**Adjustment of the Fermi velocity of MnS (wurtzite) by pressure**

The aim is to determine the pressure for which MnS (wurtzite) attains a Fermi velocity of 2.038 ×10⁵ m/s, within a tolerance of 0.060 ×10⁵ m/s. The calculations are carried out in SIESTA 5.4.2 with WC. Relaxation of the crystal structures had been carried out beforehand with PBEsol. Calculations are available only at the following settings: 0, 1.5, 3, 4.5 and 6 GPa.

At 6 GPa, the initial calculation yields 2.714 ×10⁵ m/s. At the extreme setting used first, the value was too high. This leaves only the settings on one side to be tried. The run at 3 GPa gives 2.059 ×10⁵ m/s. With this result inside the tolerance, the search is complete after two runs.